One at a time, 8 crystals of space group P-4m2 are calculated with PBEsol in VASP until one shows an effective hole mass of 0.73 mₑ, within 0.04 mₑ.

The table below summarises the band gap of the candidates, known from earlier calculations.

| candidate | band gap (eV) |
|---|---|
| Zr2Hf4SiGeO16 | 3.81 |
| Zn3HgSe4 | 0.45 |
| ZrTiCo2As2 | 1.11 |
| ZrTiCo2Bi2 | 0.93 |
| ZrTiCo2Sb2 | 0.99 |
| Cu2ICl | 0.71 |
| ZrTiCo2P2 | 1.15 |
| Al2SbP | 0.52 |

For crystals of space group P-4m2, earlier results indicate that the effective hole mass is mostly larger where the band gap is larger. The search uses this as a guide. The search starts with Cu2ICl, which gives 0.51 mₑ. The value falls short, so the choice falls on a larger band gap: ZrTiCo2Sb2 (0.99 eV) yields 1.17 mₑ. Taking a straight line through the last two results, a band gap of about 0.80 eV should meet the target. This makes ZrTiCo2Bi2, at 0.93 eV, the next choice, and it gives 1.15 mₑ. No crystal was found. According to the guiding rule and the values computed so far, the wanted structure should have a band gap between 0.71 eV and 0.93 eV, but no untried candidate has a value in that range. The closest result was the 0.51 mₑ obtained for Cu2ICl.